# Adjustment of biaxial strain in the (10-10) plane to reach a specified density for Zr3Al3C5 (P6_3/mmc)

The biaxial strain in the (10-10) plane at which the density of Zr3Al3C5 (P6_3/mmc) reaches 5.08 g/cm³, within 0.02 g/cm³, is determined from PET-OMat-S calculations performed with UPET. Calculations were restricted to -4.5, -3, -1.5 and 0 %.

A value of 5.45 g/cm³ results from the initial calculation at -4.5 %. The value obtained so far was too high. Since stretching a crystal usually lowers its density, the search was moved to -3 %, where 5.33 g/cm³ was obtained.

Linear estimation based on the last two runs gives a setting of about +0.1 %. The run at 0 %, the closest available, results in 5.09 g/cm³. The result falls within the tolerance, and the search was terminated at this point.